The task: find the share of Cu replaced by Ag at which CuScO2 (R-3m) has a lattice parameter a of 3.2069 Å, give or take 0.0003 Å. Each trial is a PBEsol calculation run in VASP. For this exercise, a calculation can be done at 0, 25, 50, 75 and 100 %, but not in between or beyond these values.

Run one is at 75 % and yields 3.2000 Å. Since the result is too low and one point says nothing about the trend, we also try 100 %. This gives 3.1958 Å. Drawing a straight line through the last two points, we expect the target near 34 %. We run the closest setting, 25 %, and get 3.2062 Å. We moved in the right direction, just not far enough. The next run, at 0 %, gives 3.2069 Å. We are within the tolerance now, and the search stops.